Question: what strain along [001] under uniaxial stress gives MgZnW2O8 (P2) a mean nearest-neighbour distance of 1.8758 Å, within 0.0006 Å? Runs at several settings with PBEsol in VASP answer it. Possible runs are restricted to the settings -2.4, -1.2, 0, +1.2 and +2.4 %.

We start at 0 % and obtain 1.8811 Å. Current value: too high. Because stretching a crystal usually moves its atoms apart, the search moves toward -2.4 %. Result: 1.8746 Å.

With the target between the values at -2.4 % and 0 %, the next calculation is at -1.2 %. It gives 1.8778 Å. The search ends without a match. The target 1.8758 Å lies between the results for -2.4 % and -1.2 %, which are neighbouring settings, but neither result is within the tolerance. The closer one is -2.4 %, with 1.8746 Å. A straight line between the two results reaches the target at about -2.0 %.